The question addressed was which of 8 crystals of space group I4_1/a would have a density of 4.036 g/cm³ with a tolerance of 0.100 g/cm³. Calculations with PBEsol in ABINIT were performed on one candidate at a time. For all candidates, the mean atomic mass was available beforehand. The values are listed below.

```
candidate  mean atomic mass (u)
LiYF4                     28.64
WPbO4                     75.84
LuVO4                     48.32
YNbO4                     40.97
SrWO4                     55.91
Li4PH                      9.96
SrMoO4                    41.26
YTaO4                     55.64
```

Among crystals of space group I4_1/a, a higher mean atomic mass had been found mostly to go with a higher density in earlier results. The search made use of this trend. The first candidate was SrWO4, whose density came out as 6.463 g/cm³. The value lay above the target, so the search moved to a lower mean atomic mass. For YNbO4, with 40.97 u, the calculation gave 5.619 g/cm³. By a linear estimate from the two latest results, the target corresponds to a mean atomic mass of about 12.95 u. The closest remaining candidate, Li4PH at 9.96 u, yielded 1.182 g/cm³. A linear estimate based on the last two results gave a mean atomic mass of about 29.91 u. The candidate LiYF4, with 28.64 u, was closest and resulted in 4.026 g/cm³. This crystal satisfied the requirement of 4.036 g/cm³, and the search closed after four runs.